Among 10 films that contain arsenic, I looked for an electron affinity of 4.78 eV to within 0.04 eV, calculating one candidate at a time with HSE03 in VASP 6.6.1. I used crystal structures that had already been relaxed with r2SCAN.

Earlier calculations already give the band gap of each candidate, and I have collected them in the table below.

```
candidate          crystal structure    film  band gap (eV)
GaIn2SbAs2(100)                 Imm2   8.6 Å           1.44
Ga3Sb2As(100)                  I-4m2   4.2 Å           1.28
BAs(110)                 zinc blende   8.5 Å           1.04
Ga5Sb2As2P(11-20)                R3m   4.1 Å           1.83
Ga3AsN2(110)                  Cmc2_1  10.3 Å           1.90
Al2In3As5(11-20)                 R3m   6.3 Å           0.88
InAs(001)                       Pa-3   3.8 Å           2.19
Ga2InAs3(010)                   Imm2   6.2 Å           0.53
GaAs(001)                       Pa-3  10.6 Å           1.06
Al2Ga3As5(100)                 I-4m2   4.0 Å           2.27
```

Earlier results for films that contain arsenic show that those with a larger band gap mostly have a smaller electron affinity, and I used this to guide my choice.

1. I started with GaIn2SbAs2(100), which gives 3.69 eV.
2. The value is too low, so the next candidate has a smaller band gap: Ga2InAs3(010), at 0.53 eV, giving 4.76 eV.

This is the crystal I was looking for, and the search ends after two runs.